## Finding the biaxial strain in the (010) plane that gives Zr2TiNbSi2C2 (Pmm2) the wanted density

To find out which biaxial strain in the (010) plane brought the density of Zr2TiNbSi2C2 (Pmm2) to 5.478 g/cm³ (within 0.010 g/cm³), I did a series of calculations in VASP with r2SCAN. The calculations could only be run at -0.8, 0, +0.8 and +1.6 %.

I started at 0 %, which gave 5.435 g/cm³.

The result so far was too low, and stretching a crystal usually lowers its density. That pointed to −0.8 % as the next setting, which gave 5.507 g/cm³. I stopped once it was clear that no setting would work. −0.8 % and 0 % are neighbours, and their results enclosed 5.478 g/cm³, but neither came within the tolerance. A straight line through the two results crosses the target at about −0.48 %. The closest actual result was 5.507 g/cm³, for −0.8 %.